Our aim is to tune the strain along [0001] under uniaxial stress until the mean nearest-neighbour distance of Ta3AlC2 (P6_3/mmc) equals 2.2869 Å within 0.0008 Å, with every step computed using PBEsol in GPAW. In answering it, we can draw only on calculations at -1, 0, +1 and +2 %, the settings at which runs are possible.

The search opens with a run at +1 %, and the result is 2.2970 Å.

The result up to this point is too high. It is known that stretching a crystal usually moves its atoms apart, so the setting has to be shifted accordingly, and with 0 % the calculation gives 2.2919 Å.

A straight line through the last two runs reaches the target at about -1.0 %. The nearest available setting is -1 %, and there the result is 2.2867 Å.

This meets the target of 2.2869 Å within the tolerance, and so the search is finished.